We look for the share of Cu replaced by Au that gives Zr3Cu4Pb2 (P-62m) a volume per atom of 18.97 Å³, within 0.10 Å³, using PBEsol calculations in VASP. You may choose from 0, 25, 50, 75 and 100 %, and no other settings are possible.

The search begins at 100 %, which gives 19.97 Å³. Since the starting setting was an extreme one and its result came out too high, the search can only move in one direction. Trying 75 % gives 19.61 Å³.

From a linear estimate based on the last two runs, the target lies near 31 %. The closest setting we can use is 25 %, giving 18.54 Å³. A straight line through the last two runs reaches the target at about 45 %. The nearest available setting is 50 %, which gives 19.03 Å³. With this, the result is within the tolerance and we stop after four runs.

In the table that follows, the runs described above are given in the same order as they were run.

| share replaced (%) | volume per atom (Å³) |
|---|---|
| 100 | 19.97 |
| 75 | 19.61 |
| 25 | 18.54 |
| 50 | 19.03 |